## ZnCdSeS (P3m1): setting the band gap by strain along [0001] under uniaxial stress

Using CP2K 2026.2 with LDA, we look for the strain along [0001] under uniaxial stress at which the band gap of ZnCdSeS (P3m1) comes to 1.14 eV, to within 0.01 eV. Runs are possible only at -3.6, -2.4, -1.2 and 0 %.

First run: -1.2 %, giving 1.09 eV.
Since the value is too low and a single run cannot tell the direction, -3.6 % is tried next, giving 1.16 eV.
Drawing a straight line through the last two points puts the target near -2.9 %, so -2.4 % comes next and gives 1.14 eV.
The target of 1.14 eV is met within the tolerance, and the search is complete after three runs.